Calculations with HSE06 in the unnamed code were used to find at which share of Sn replaced by Pb the lattice parameter a of Sn (I4_1/amd) came to 6.1664 Å, within 0.0200 Å. No runs were possible at settings other than 0, 25, 50, 75 and 100 %.

The first run, at 50 %, gave 6.0158 Å. The value was below the target. With only one run the direction was unknown, so a second run followed at 25 %, giving 5.9484 Å. Since the value had moved away from the target, the next setting was 75 %, in the other direction. It gave 6.1177 Å. A linear estimate from the last two runs put the target at about 89 %, so the next run was at 100 %, the closest setting available. It gave 6.1767 Å. The result matched the target of 6.1664 Å within the tolerance, and no further runs were made.